This search looks for the biaxial strain in the (111) plane at which the minimum direct gap of Mg2OsH6 (Fm-3m) hits 3.305 eV to within 0.005 eV, using revPBE as implemented in ABINIT 10.8.3. Before these calculations, all structures had been relaxed with PBEsol. The setup allows runs at -1.5, 0, +1.5 and +3 % and at nothing in between.

Starting point: -1.5 %, which gives 3.398 eV.

The first run sat at one end of the available range and came out too high, so only settings on one side remain. The next run uses +1.5 % and gives 3.354 eV.

Going further in the same direction, we run at +3 % and obtain 3.307 eV.

The result lies within the tolerance, and we stop the search at this point.

Below is the full list of runs, in the same order as they were made.

```json
[
  {"strain (%)": -1.5, "minimum direct gap (eV)": 3.398},
  {"strain (%)": 1.5, "minimum direct gap (eV)": 3.354},
  {"strain (%)": 3, "minimum direct gap (eV)": 3.307}
]
```